The electron affinity of Si (diamond) is to reach 3.50 eV within 0.02 eV. The thickness of a hydrogen-capped film with (111) faces needed is found by calculations with HSE06 in VASP 6.6.1. Before these calculations, all structures were relaxed with PBE. Calculations can be run at 6.3, 9.5, 12.6 and 15.8 Å and at no other settings.

Starting at 9.5 Å, the result is 3.42 eV. Too low, direction unknown from one run. Second run at 12.6 Å gives 3.51 eV. That matches 3.50 eV within tolerance, and the search stops here, after two runs.